To find a crystal with a minimum direct gap of 2.5 eV, within 0.1 eV, among 8 films that contain caesium, the candidates are calculated successively with LDA in VASP. The table below lists the mean nearest-neighbour distance of each candidate, taken from earlier calculations.

| candidate | crystal structure | film | mean nearest-neighbour distance (Å) |
|---|---|---|---|
| CsICl2(11-20) | R-3m | 6.0 Å | 2.76 |
| CsRb2Cl3(110) | – | 8 Å, Rb at the surface | 3.33 |
| CsAg2Cl3(110) | – | 8 Å, Ag at the surface | 2.97 |
| CsTl2Cl3(110) | – | 8 Å, Tl at the surface | 3.26 |
| CsPbBr3(010) | Pnma | 4.5 Å | 2.98 |
| CsSc3Au2Te6(110) | C2/m | 8.0 Å | 2.78 |
| Cs2ICl(10-10) | R-3m | 10.1 Å | 3.35 |
| CsCl(110) | CsCl type | 11.2 Å | 3.40 |

Among films that contain caesium, a larger mean nearest-neighbour distance has in earlier results mostly gone together with a larger minimum direct gap. The search draws on this tendency.

1. The search begins with Cs2ICl(10-10), whose minimum direct gap is calculated to be 3.1 eV.
2. This result is too high, so a crystal with a smaller mean nearest-neighbour distance is taken next: CsTl2Cl3(110), with a mean nearest-neighbour distance of 3.26 Å. It gives 2.6 eV.

Accordingly, this is the crystal that was looked for, and no further candidates need be examined.